**Search over biaxial strain in its plane for a target band gap in MoO3 (single layer)**

Our aim was to locate the biaxial strain in its plane at which MoO3 (single layer) has a band gap of 1.86 eV, allowing a deviation of 0.03 eV, and we did this through a series of PBE calculations in GPAW 26.7.0. We took the crystal structures as relaxed earlier with PBEsol. Only the settings -1.2, 0, +1.2 and +2.4 % were available for runs, and no values between them have been computed.

We began at 0 % and obtained 1.47 eV. As the value fell short of the target and one point could not show the way, we added a run at −1.2 %, which returned 1.26 eV. The last two runs, joined by a straight line, point to about +2.2 %. At +2.4 %, the nearest setting we could use, the calculation gave 1.85 eV. Since this is within the tolerance, the search was complete.